Among 12 crystals of three elements, we look for one with an elastic constant C12 of 47 GPa, to within 2 GPa. Candidates are calculated one after another with Stillinger-Weber in LAMMPS.

The volume per atom of every candidate is already known from earlier calculations. The table lists these values.

```
candidate  structure  volume per atom (Å³)
Hg5TeSe4       I-4m2                 29.20
Zn2HgTe3      P6_3mc                 30.04
Zn2CdS3       P6_3mc                 21.35
Zn5TeS4          R3m                 21.77
Zn5Te4Se         R3m                 27.19
Cd6TeSe5        P3m1                 28.66
ZnHgSe2       P6_3mc                 25.27
Zn3TeS2           R3                 22.92
ZnCd7Se8        P3m1                 26.99
HgCdSe2          R3m                 27.91
Cd2HgTe3        P3m1                 33.89
Hg4TeSe3       P-43m                 29.48
```

Earlier results hold a useful trend for crystals of three elements. Their elastic constants C12 mostly fall as their volumes per atom rise, so a larger volume per atom points to a lower elastic constant C12, and this guides the choice. The calculation for Hg4TeSe3, the first candidate, gives 40 GPa. The value falls short of the target. A crystal with a smaller volume per atom is next, HgCdSe2 with 27.91 Å³, and it gives 36 GPa. Against the rule of thumb, HgCdSe2 moved the value away from the target. The volume per atom alone does not decide the outcome. Since the value falls short of the target, the search turns to a crystal with a smaller volume per atom, namely ZnHgSe2 (25.27 Å³). The result is 47 GPa. Its value matches the target of 47 GPa within the tolerance, so this is the crystal we were looking for.